Using PBE in FLEUR, we calculate the Fermi velocity of one candidate at a time, looking among 9 crystals that contain iodine for one that gives 2.22 ×10⁵ m/s within 0.20 ×10⁵ m/s. The geometry of each crystal comes from an earlier relaxation with PBEsol, a separate method. The table below gives the mean atomic mass of each candidate, which we know beforehand.

```
candidate  structure  mean atomic mass (u)
Ni2AsI           R3m                    80
KTiPI            R3m                    61
Zn2AsI         P-6m2                    83
Mn2PI           P3m1                    67
FeNiSbI         P3m1                    91
Zn2SbI         P-6m2                    95
Zn2PI          P-6m2                    72
NiI        rock salt                    93
Hg2BiI          P3m1                   184
```

When we look at earlier results for crystals that contain iodine, a higher mean atomic mass tends to go with a higher Fermi velocity. That gives us a sensible way to choose.

The first candidate is Zn2SbI, and its Fermi velocity comes out as 6.87 ×10⁵ m/s. The result is above the target. Following the rule of thumb, we move to a lower mean atomic mass and choose KTiPI (61 u), which gives 1.06 ×10⁵ m/s. From a linear estimate through the last two points, the target lay near a mean atomic mass of 68 u. The nearest candidate left was Mn2PI, with 67 u. Its result was 2.25 ×10⁵ m/s. This is within the tolerance of the target, so this crystal is the one we were looking for.